Sought: a crystal among 10 crystals of space group Cm with a Debye temperature of 430 K, to within 7 K. Calculations use PET-OMat-S in UPET 0.3.1, one candidate after another. The table lists the volume per atom for each candidate, taken from earlier calculations.

```
candidate	volume per atom (Å³)
Ga4SbAs2P	24.531
Si5Ge6Sn	23.086
Ta3SbN4O4	13.813
Li4SiGeSe6	24.049
Nb2AsP	17.014
Be6TeSe5	18.210
Nb3WC2	13.846
VMoSiGe3	14.659
Al2GaAsP2	21.756
ScGa3In2N6	13.627
```

Earlier results for crystals of space group Cm show that those with a larger volume per atom mostly have a lower Debye temperature, and this guides the choice. The first candidate is Li4SiGeSe6, and its Debye temperature comes out as 229 K. Too low, so the search moves to a smaller volume per atom. ScGa3In2N6, at 13.627 Å³, gives 473 K. A linear estimate puts the target near a volume per atom of 15.464 Å³, so VMoSiGe3, the nearest remaining at 14.659 Å³, comes next. The result is 533 K. With VMoSiGe3, the result moves away from the target despite its volume per atom. The rule of thumb is only a guide, and the search continues. Since the value is too high, Al2GaAsP2 follows, with its larger volume per atom of 21.756 Å³. The result is 432 K. Its result matches the target of 430 K within the tolerance, and the search stops after four runs.